Screening crystals of two elements for a chosen estimated Vickers hardness

The target is an estimated Vickers hardness of 5.45 GPa, within 0.40 GPa, among 10 crystals of two elements. Each candidate is calculated separately with PET-OMat-S in UPET 0.3.1.

Earlier calculations give the bulk modulus of each candidate:

\begin{tabular}{lrr}
\hline
candidate & structure & bulk modulus (GPa) \\
\hline
Si7Ge3 & R3m & 77 \\
AlAs & zinc blende & 67 \\
Si9Sn & R3m & 77 \\
Si9Sn & Cm & 79 \\
GaSb & zinc blende & 46 \\
Ge3C5 & P-43m & 201 \\
SnC3 & P-4m2 & 200 \\
Ge5C3 & P3m1 & 108 \\
Si3C & Imm2 & 125 \\
Si5Sn3 & Cmm2 & 60 \\
\hline
\end{tabular}

The choice is guided by earlier results for crystals of two elements: where the bulk modulus is higher, the estimated Vickers hardness is mostly higher as well.

The first candidate is AlAs, with an estimated Vickers hardness of 6.03 GPa. This is above the target. A candidate with a lower bulk modulus should help, and Si5Sn3 has one, at 60 GPa. Its result is 5.43 GPa. This crystal is the one looked for, found after two runs.